For Ge2SiN4 (Imma), the biaxial strain in the (001) plane was varied to bring the minimum direct gap to 3.590 eV, within 0.005 eV. Each run was an HSE06@PBE calculation in GPAW. The atomic positions and cell shapes came from an earlier relaxation with PBE. Because runs were possible at -3, -2, -1 and 0 % only, the search was restricted to this set of settings.

The search began at 0 %, with a result of 3.484 eV. The value from the first run was too low, and that run had been made at one end of the range of settings. This left only settings on one side, and of these -1 % was run next, giving 3.517 eV. The last two runs, joined by a straight line, pointed to about -3.2 %. Since the nearest available setting was -3 %, the run was made there. It gave 3.592 eV. The result was within the tolerance, and the search ended here after three runs.

The table below gives every run that was made, in the order in which it was done.

\begin{tabular}{lr}
\hline
strain (\%) & minimum direct gap (eV) \\
\hline
0 & 3.484 \\
-1 & 3.517 \\
-3 & 3.592 \\
\hline
\end{tabular}